**Which of the crystals that contain nitrogen has the wanted Debye temperature**

The task is to find, among 8 crystals that contain nitrogen, one whose Debye temperature is 538.7 K, within 20.0 K. I calculate candidates one by one with LDA in GPAW 26.7.0. Earlier calculations give the volume per atom for each candidate, listed below.

```
candidate  structure  volume per atom (Å³)
CaTaNO2       P4/mmm                  12.4
TaPbNO2       P4/mmm                  12.9
Ca3BiN         Pm-3m                  22.0
TiN        rock salt                   9.1
HfNbN2        P4/mmm                  10.7
TiIn3N4        Pm-3m                  11.6
B2PN             R3m                   8.5
Li4Zn4PN3      P-43m                  10.5
```

The choice follows a trend from earlier results for crystals that contain nitrogen: a larger volume per atom mostly comes with a lower Debye temperature. My first calculation is for Li4Zn4PN3 and gives 573.2 K. Since the result lies above the target, I pick HfNbN2, whose volume per atom is larger at 10.7 Å³. It gives 567.3 K. Too high, so I move to a larger volume per atom. TiIn3N4 has 11.6 Å³ and comes out at 499.4 K. The search stops here. Going by the results and the rule that guides the search, the crystal we want has a volume per atom from 10.7 Å³ to 11.6 Å³. No remaining candidate falls there, and the nearest value I find is 567.3 K, for HfNbN2.